Search over biaxial strain in the (001) plane for a wanted volume per atom of Ga2In4As3P3 (Cm)

It was to be found at which biaxial strain in the (001) plane the volume per atom of Ga2In4As3P3 (Cm) comes to 24.56 Å³, within 0.02 Å³. For this, calculations were run with PBEsol in VASP. Calculations are restricted to the settings -1.5, -1, -0.5 and 0 %, and no others can be run.

A first run was made at 0 % and gave 24.89 Å³. So far the value is too high. The next setting, -0.5 %, was picked on the side indicated by the fact that stretching a crystal usually gives it more volume, and it gave 24.72 Å³. A straight line through the last two runs reaches the target at about -0.97 %. The nearest available setting, -1 %, was run next and gave 24.56 Å³. The target of 24.56 Å³ is met within the tolerance, so no further runs were needed.

The runs referred to above are summarised in the following table, in the order in which they were performed.

| strain (%) | volume per atom (Å³) |
|---|---|
| 0 | 24.89 |
| -0.5 | 24.72 |
| -1 | 24.56 |